The aim is to find which of 14 crystals that contain selenium has a band gap of 1.002 eV, within 0.040 eV. The band gap is calculated with PBEsol in GPAW, one candidate at a time. All structures had been relaxed with PBE before these calculations. Each candidate's mean atomic mass is already available, as listed below.

```
candidate    structure  mean atomic mass (u)
BaCd3Se4         Pm-3m                 98.81
HfWSe4              Pc                113.04
AuSn2SbSe5        P3m1                105.67
Na3PSe4        P-42_1c                 51.98
GeSn2Te2Se       P-3m1                107.37
Sc2SeO2         I4/mmm                 40.18
Cd2PbSeS2         P3m1                 95.85
Tl3Se2SN            Cm                116.74
MgGa2Se4         I-42m                 68.52
InTlSe2         I4/mcm                119.29
ZnCd3TeSeS2         Pm                 84.16
TeSe2         P4_32_12                 95.18
SnPbSe2         P4/nmm                120.96
MgAu2SnSe4        C2/m                106.60
```

The choice is guided by earlier results for crystals that contain selenium: where the mean atomic mass is higher, the band gap is mostly smaller.

Tl3Se2SN comes first and gives 0.222 eV.

Since the value falls short of the target, MgGa2Se4 follows, with a lower mean atomic mass (68.52 u) and a result of 1.016 eV.

This is within tolerance of the target, 1.002 eV, so this crystal is the one sought. The search took two runs.